Our goal: tune the pressure until the lattice parameter c of V2TeO2 (I4_1md) comes to 8.62 Å, to within 0.04 Å. Each run is a PBEsol calculation done in VASP 6.6.1. The list of possible settings is short: 0, 5, 10 and 15 GPa. Nothing outside that list can be run.

First we try 0 GPa. The result is 9.37 Å. The result is too high. It helps to recall that pressure usually shortens the lattice parameters. Following that, we try 10 GPa, which gives 8.79 Å. Putting a straight line through the last two results puts the target at roughly 12.9 GPa. The closest setting is 15 GPa, and there we get 8.61 Å. That is within the tolerance of the target, so the search ends here.